In this example we want to find the biaxial strain in the (0001) plane at which the density of Al2NiCu4 (R3m) comes to 6.84 g/cm³, within 0.01 g/cm³. We answer this with calculations using PET-OMat-S in UPET. Only 0, +0.75, +1.5 and +2.25 % are available as settings for the runs, and any answer must be chosen from among them.

The first run is made at 0 % and gives a value of 6.91 g/cm³. Since the result so far is too high and since stretching a crystal usually lowers its density, the sensible next step is +1.5 %. Running it gives 6.78 g/cm³.

If we draw a straight line through the two most recent results, it meets the target near +0.81 %. We therefore run at +0.75 %, the closest available setting, and get 6.85 g/cm³. The result lies within the tolerance, which means the search is finished. Reaching 6.84 g/cm³ took three runs.